## Crystals that contain potassium: selection by elastic constant C44

The search covers 11 crystals that contain potassium, with the goal of an elastic constant C44 of 125.3 GPa to within 1.0 GPa. Candidates are calculated one by one with PET-OMat-S as implemented in UPET.

The table below lists the mean nearest-neighbour distance of each candidate, taken from earlier calculations.

| candidate | structure | mean nearest-neighbour distance (Å) |
|---|---|---|
| KScTi2O6 | P4/mmm | 2.0751 |
| K2NaWF6 | Fm-3m | 2.3199 |
| KMnO2 | I-42d | 2.1406 |
| KBO2 | Fd-3m | 1.8440 |
| K2Mg2BiSb | P4mm | 3.2100 |
| KZnF3 | cubic perovskite | 2.2363 |
| KNaNbSe2 | P3m1 | 2.8403 |
| K2FeAgH6 | P4/mmm | 1.9340 |
| KNiF3 | cubic perovskite | 2.2025 |
| K3BaSe2Cl | P4/mmm | 3.2328 |
| KNaLi2Se2 | P4mm | 2.8133 |

Among crystals that contain potassium, a larger mean nearest-neighbour distance has mostly gone with a lower elastic constant C44 in earlier results, and the search makes use of this.

The first calculation is made for KNiF3 and yields 34.8 GPa. The value falls short of the target. The next choice is KBO2, which has a smaller mean nearest-neighbour distance of 1.8440 Å, and the calculation gives 125.1 GPa. Since this result is within the tolerance of the target value, the search among the candidates is complete.